The search concerns 11 films with (11-20) faces that contain arsenic. The aim is to find one with an electron affinity of 4.072 eV ± 0.050 eV, calculating the candidates one at a time with PBE in CP2K. The crystal structures were relaxed beforehand with PBEsol. Earlier calculations give the band gap for every candidate. The values are as follows.

<table>
<tr><th>candidate</th><th>crystal structure</th><th>film</th><th>band gap (eV)</th></tr>
<tr><td>Ga4SbAsP2(11-20)</td><td>R3m</td><td>10.0 Å</td><td>0.64</td></tr>
<tr><td>Ga2SbAs(11-20)</td><td>R3m</td><td>10.4 Å</td><td>0.61</td></tr>
<tr><td>GaInAsN(11-20)</td><td>P3m1</td><td>7.5 Å</td><td>0.60</td></tr>
<tr><td>Cd2AsBr(11-20)</td><td>P3m1</td><td>6.2 Å</td><td>0.40</td></tr>
<tr><td>GaIn2SbAs2(11-20)</td><td>P3m1</td><td>8.6 Å</td><td>0.82</td></tr>
<tr><td>AlInAsP(11-20)</td><td>R3m</td><td>4.1 Å</td><td>1.89</td></tr>
<tr><td>GaInSbAs(11-20)</td><td>R3m</td><td>6.5 Å</td><td>0.21</td></tr>
<tr><td>GaInAs2(11-20)</td><td>R3m</td><td>4.2 Å</td><td>1.62</td></tr>
<tr><td>AlGaAsN(11-20)</td><td>P3m1</td><td>3.6 Å</td><td>2.28</td></tr>
<tr><td>Al3Ga2Sb2As3(11-20)</td><td>R3m</td><td>8.3 Å</td><td>0.84</td></tr>
<tr><td>SrZnCdAs2(11-20)</td><td>P3m1</td><td>4.3 Å</td><td>1.12</td></tr>
</table>

Among films with (11-20) faces that contain arsenic, a larger band gap has mostly gone with a smaller electron affinity in earlier results. The choice of candidates follows this.

The first candidate is AlGaAsN(11-20). Its electron affinity comes out as 3.074 eV. Since the value is too low, the search moves to a smaller band gap. SrZnCdAs2(11-20), with 1.12 eV, gives 3.220 eV. This is too low, so a crystal with a smaller band gap is next: GaInSbAs(11-20), with 0.21 eV. It gives 4.434 eV. A linear estimate places the target at a band gap of about 0.48 eV. Among those not yet calculated, Cd2AsBr(11-20) comes closest with 0.40 eV. It yields 4.653 eV. Contrary to the expected tendency, Cd2AsBr(11-20) lies further from the target than before. The band gap alone does not decide the outcome, and the search goes on. A value above the target calls for a larger band gap. The choice is Al3Ga2Sb2As3(11-20), whose band gap is 0.84 eV, and its result is 4.102 eV. This crystal is the one sought, and the search ends.